# Setting the mean nearest-neighbour distance of CaSn2PbO6 (P4/mmm) by varying the pressure

Using PET-MAD-S 1.6 in UPET, we search for the pressure at which the mean nearest-neighbour distance of CaSn2PbO6 (P4/mmm) equals 2.1511 Å, give or take 0.0030 Å. Calculations are available only at 0, 4, 8, 12 and 16 GPa, so the answer has to be one of these settings.

Starting at 16 GPa, we find 2.1246 Å.

At present the result is too low. We know that pressure usually brings the atoms closer together, and this points towards 12 GPa. That setting gives 2.1368 Å.

A linear estimate based on the last two results gives about 7.3 GPa. The closest setting available is 8 GPa, and there the result is 2.1502 Å.

This is within the tolerance, so the search ends here.